# Finding a crystal with a given Young's modulus among crystals that contain oxygen

The goal is a Young's modulus of 288.7 GPa, within 9.0 GPa, among 10 crystals that contain oxygen. Each candidate is calculated in turn, using PET-OMAD-S in UPET 0.3.1. From earlier calculations, the volume per atom of every candidate is already known:

| candidate | structure | volume per atom (Å³) |
|---|---|---|
| TaNb2WO8 | Cmm2 | 11.559 |
| La2O3 | R-3c | 17.984 |
| GeO2 | rutile | 9.418 |
| Zr2SiGeO8 | I-4 | 10.088 |
| LaTaO4 | C2/c | 13.914 |
| SiO2 | Pa-3 | 7.367 |
| WMoO4 | Cmmm | 10.908 |
| LiGaO2 | R-3m | 8.843 |
| VWO4 | Cmmm | 10.268 |
| Rb2NbVO6 | Fm-3m | 12.132 |

For crystals that contain oxygen, earlier results mostly pair a larger volume per atom with a lower Young's modulus. Candidates are picked with this in mind.

We start with VWO4, which gives 329.3 GPa.

The value lies above the target. Next is WMoO4, whose volume per atom of 10.908 Å³ is larger, and it gives 334.8 GPa.

Contrary to the rule of thumb, WMoO4 moved further from the target. Volume per atom alone does not decide the outcome, and we carry on. With the result too high, we turn to Rb2NbVO6, which has a larger volume per atom (12.132 Å³). Result: 286.3 GPa.

With this result, the crystal that was looked for is found after three runs.